Which of 13 crystals that contain sulfur has a maximum zone-centre phonon frequency without LO shift of 250.33 cm⁻¹, within 6.00 cm⁻¹? The maximum zone-centre phonon frequency without LO shift is calculated with PBE+D3 in SIESTA for one candidate at a time. The candidates and their known mean atomic mass are listed in the table below.

```
candidate	mean atomic mass (u)
MgZn3Se2S2 (P3m1)	55
In2SeS (P-6m2)	85
In4Se3S (P3m1)	91
ZnS (P6_222)	49
InS (R3m)	73
Al2SeS (P-6m2)	41
Ba3Se2S (P-6m2)	100
MgS (zinc blende)	28
CdHgS2 (P-4m2)	94
In4TeSeS2 (P3m1)	91
MgHgS2 (R3m)	72
Mg2CdHg2S5 (I-4m2)	72
ZnCd3S4 (P-43m)	66
```

For crystals that contain sulfur, earlier results indicate that the mean atomic mass and the maximum zone-centre phonon frequency without LO shift mostly move in opposite directions: a higher mean atomic mass tends to accompany a smaller value of maximum zone-centre phonon frequency without LO shift. The choice of candidates follows this.

First, In4Se3S is calculated, giving a maximum zone-centre phonon frequency without LO shift of 261.17 cm⁻¹. This result is too high, so the next candidate has a higher mean atomic mass: CdHgS2, with 94 u. It gives 295.19 cm⁻¹. Contrary to the rule of thumb, CdHgS2 lies further from the target than the previous candidate. Other factors besides the mean atomic mass evidently matter, and the search goes on. To bring the value down, the next candidate is Ba3Se2S, with a higher mean atomic mass of 100 u. Its result is 246.42 cm⁻¹. This crystal matches the target 250.33 cm⁻¹, so the search stops here after three runs.